**Tuning the volume per atom of Mg2SeS (P-4m2) by strain along [001] under uniaxial stress**

At which strain along [001] under uniaxial stress does the volume per atom of Mg2SeS (P-4m2) come to 24.279 Å³, within 0.006 Å³? Calculations with PBEsol in VASP are used to answer this. Results can be obtained for -1.6, -0.8, 0, +0.8 and +1.6 %, and for no setting in between or beyond.

The initial run is at -1.6 %. It gives 24.211 Å³. So far the result is too low. It is known that stretching a crystal usually gives it more volume. This points to -0.8 % as the next setting, and it gives 24.244 Å³. Fitting a straight line to the last two results puts the target near +0.05 %. The run is made at 0 %, the nearest available setting, giving 24.276 Å³. This run is within the tolerance. No further settings are tried.

The table lists the runs above in the sequence in which they were made.

| strain (%) | volume per atom (Å³) |
|---|---|
| -1.6 | 24.211 |
| -0.8 | 24.244 |
| 0 | 24.276 |